This section searches 15 crystals of space group P-4m2 for one with an effective electron mass of 0.399 mₑ to within 0.050 mₑ, calculating the effective electron mass of each candidate in turn with r2SCAN in VASP 6.6.1. The calculations used structures previously relaxed with PBE. For each candidate, the band gap from earlier calculations is as follows.

```
candidate      band gap (eV)
Zr2HfTiS8               0.60
Lu2TaNbSi4O16           3.11
Zr2HfTiSe8              0.37
InAlN2                  1.43
LaTaO4                  2.39
Cd2TeS                  0.86
ZrGeO4                  1.42
AlBN2                   3.61
GaAlN2                  3.15
Zr2TiSiO8               2.60
ScAlN2                  2.59
Zr2HfTiO8               2.65
Zn3CdTe2S2              1.27
Zr2TiGeO8               1.68
ZrTi3O8                 2.42
```

For crystals of space group P-4m2, earlier results indicate that the effective electron mass is mostly larger when the band gap is larger. This is used to select candidates.

1. The first candidate is Cd2TeS. Its effective electron mass comes out as 0.105 mₑ.
2. Below target, so the next choice is ZrGeO4, with a larger band gap of 1.42 eV. It yields 0.287 mₑ.
3. A straight line through the previous two results gives a band gap of about 1.76 eV for the target. Next is Zr2TiGeO8 (1.68 eV), the nearest remaining, with 0.423 mₑ.

This is within the tolerance of the target, so this crystal is the one sought.